The biaxial strain in the (100) plane at which Si2GeSnO8 (Cmm2) reaches a target band gap

For Si2GeSnO8 (Cmm2), the biaxial strain in the (100) plane is to be found at which the band gap comes to 2.74 eV ± 0.03 eV. Each setting is calculated with PBEsol in VASP. Calculations are available only at the following settings: -1.6, -0.8, 0, +0.8 and +1.6 %.

Run 1 is made at -0.8 %. It gives 2.56 eV.

This is too low. One run does not show which way to move, so a second run is made at 0 %. It gives 2.39 eV.

From the last two results a linear estimate of -1.65 % follows. The nearest available setting to this is -1.6 %, which gives 2.72 eV.

The deviation from the target is now within the tolerance. The search therefore ends after three runs.